**Screening crystals that contain aluminium for a target band gap**

This search covers 15 crystals that contain aluminium. The target is a band gap of 1.61 eV, within 0.20 eV. r2SCAN calculations in VASP 6.6.1 are run for one candidate at a time.

For each candidate, the formation energy is already available from earlier calculations. These values are collected in the following table.

```
candidate   structure  formation energy (eV/atom)
LuSc2AlO6          R3                      -3.695
AlB2SbP2         P3m1                      -0.066
LaNb2AlO8          Cm                      -3.092
Li4Al3GaO8         P1                      -2.831
AlGa3Cu4O8       C2/m                      -1.730
Al4CoCu          C2/m                      -0.198
AlGa3Sb3P        Pmm2                      -0.281
TaAlAgRu        F-43m                      -0.114
Al7InP8         P-3m1                      -0.349
Sc2Al2GaN5       C2/m                      -1.443
Al2CdSO3         R-3m                      -2.155
Al2Os            Pnma                      -0.529
Al5AgWMo       P4/mmm                      -0.095
ZrAlMoN3         I4mm                      -1.156
AlIn5N6          P31m                      -0.369
```

Earlier results for crystals that contain aluminium show that those with a higher formation energy mostly have a smaller band gap. This trend guides the choice of candidates.

1. The search begins with TaAlAgRu, which gives a band gap of 0.00 eV.
2. The target is higher than this result. A candidate with a lower formation energy is therefore chosen. ZrAlMoN3, at -1.156 eV/atom, gives 0.00 eV.
3. This is too low. A crystal with a lower formation energy is next: Al2CdSO3, with -2.155 eV/atom. It gives 2.20 eV.
4. The target is estimated at a formation energy of about -1.887 eV/atom by a straight line through the last two points, and AlGa3Cu4O8, with -1.730 eV/atom, is the closest remaining choice. It gives 1.52 eV.

The tolerance is met by this crystal. The search took four runs in total.